# Search among crystals of space group P-3m1 for a given density

Target: a density of 7.566 g/cm³, within 0.200 g/cm³. Candidates: 11 crystals of space group P-3m1. Method: rev-vdW-DF2 in VASP, one candidate at a time.

The table lists the mean atomic mass of each candidate. These values are already known.

```
candidate  mean atomic mass (u)
BSbAs2                     70.6
WMoTe3Se                  123.6
Ti2Ge2Te5                  97.7
TaMoS4                     67.5
Hf3Te2Se4                 123.0
MgP2H8                      8.6
ZrPtS4                     69.1
CdPbTe2                   143.7
AgAuB2C2                   58.4
PtSeS                     102.0
FeBN2                      23.7
```

Among crystals of space group P-3m1, a higher mean atomic mass mostly goes with a higher density. Earlier results show this, and the search uses it.

Candidate 1 is TaMoS4, with a result of 6.022 g/cm³. This falls short. The next candidate, Ti2Ge2Te5, has a higher mean atomic mass of 97.7 u. Its result is 6.269 g/cm³. Too low. We pick a candidate with a higher mean atomic mass, Hf3Te2Se4 (123.0 u). The result is 7.692 g/cm³. Result: Hf3Te2Se4, with 7.692 g/cm³. This meets the target of 7.566 g/cm³.